The aim is to find the biaxial strain in the (100) plane at which the volume per atom of ZnCdBr2Cl2 (Cm) reaches 25.86 Å³, to within 0.05 Å³. Calculations with r2SCAN+D3(BJ) in VASP 6.6.1 are used for this. Calculations are restricted to 0, +1, +2 and +3 %, with no values in between.

Starting at 0 % gives 24.95 Å³. Because stretching a crystal usually gives it more volume, a value that is too low points towards +2 %. That setting yields 25.58 Å³. A straight line through the last two runs reaches the target at about +2.9 %. The nearest available setting is +3 %, which gives 25.85 Å³. The result is close enough to the target, and no further runs are needed.